## Adjusting strain along [111] under uniaxial stress to obtain a given volume per atom for SiC (zinc blende)

At which strain along [111] under uniaxial stress does the volume per atom of SiC (zinc blende) reach 10.61 Å³, within 0.01 Å³? Calculations with CHGNet 0.3.0 in the chgnet package are used to answer this. Calculations are available at 0, +1.5, +3 and +4.5 % and at no other settings.

Starting at 0 % gives a value of 10.49 Å³.

So far the result is too low. It is known that stretching a crystal usually gives it more volume, and this points the search toward +3 %. The value there is 10.61 Å³. The target of 10.61 Å³ is thereby met within the tolerance, after two runs in all.